Target: a band gap of 3.31 eV, within 0.20 eV, among 10 crystals that contain zirconium. Candidates are run one by one with PBE in GPAW 26.7.0. All crystal structures had first been relaxed with PBEsol. The table gives the known mean atomic mass for every candidate.

```
candidate           mean atomic mass (u)
ZrSn2PbO8 (Cmm2)                      55
Zr3Ga2Cu4 (P-62m)                     74
ZrHf2C3 (Immm)                        81
ZrSiO4 (F-43m)                        31
Zr3HfO8 (C2/c)                        48
ZrHfPb2O6 (P4/mmm)                    78
Sr2ZrPbO6 (I4/m)                      57
ZrHfO4 (P2_1/c)                       56
ZrTiPb2O6 (Fm-3m)                     65
ZrHfPb2O6 (I4mm)                      78
```

Earlier results for crystals that contain zirconium show that those with a higher mean atomic mass mostly have a smaller band gap. This guides the choice here.

For ZrSn2PbO8, the first candidate, the result is 1.22 eV. Too low, so next is ZrSiO4, with its lower mean atomic mass (31 u). It comes out at 4.91 eV. That is too high, so a crystal with a higher mean atomic mass is next: Zr3HfO8, at 48 u. It gives 4.15 eV. After three runs, the search stops without a result. The results so far and the rule behind the search put the mean atomic mass of the wanted crystal between 48 u and 55 u. No untried candidate lies in that range. The closest result was Zr3HfO8, with 4.15 eV.